### A search of crystals that contain zinc for a prescribed longitudinal speed of sound

Among 13 crystals that contain zinc, we seek a crystal whose longitudinal speed of sound equals 6.167 km/s to within 0.100 km/s. Candidates are calculated one after the other with PBEsol, using GPAW. For each candidate, the table below gives the mean nearest-neighbour distance obtained in previous calculations.

```
candidate       structure  mean nearest-neighbour distance (Å)
ZnAlSbTe              R3m                                2.623
MgZnTe2             P-4m2                                2.676
Li2Zn2AsP           P-4m2                                2.491
Zn3Al3AsP2S3           Cm                                2.329
Li4Zn4As3P          P-43m                                2.505
Zn4Te2SeS            P3m1                                2.462
Zn3CdS4              P3m1                                2.341
ZnCd2Se3             P3m1                                2.533
ZrZn2         cubic Laves                                2.720
ZnCo3C              Pm-3m                                2.001
ZnGeN2               R-3m                                2.077
MgZnCd2Te4           P3m1                                2.731
Zn2HgTe2S            P3m1                                2.554
```

The selection relies on a trend found earlier for crystals that contain zinc: a larger mean nearest-neighbour distance mostly accompanies a lower longitudinal speed of sound.

1. Starting with Li4Zn4As3P, one obtains 5.239 km/s.
2. Too low a result calls for a smaller mean nearest-neighbour distance. The candidate Zn3CdS4, at 2.341 Å, gives 4.990 km/s.
3. The rule of thumb fails for Zn3CdS4, whose result moved away from the target. Factors other than the mean nearest-neighbour distance evidently contribute, and further candidates are examined. Since the value is too low, the search moves to a smaller mean nearest-neighbour distance and takes ZnGeN2 (2.077 Å), which yields 7.106 km/s.
4. Since the value is too high, the search moves to a larger mean nearest-neighbour distance and takes Zn3Al3AsP2S3 (2.329 Å), which yields 6.127 km/s.

With this result the search among the crystals is complete, after four runs.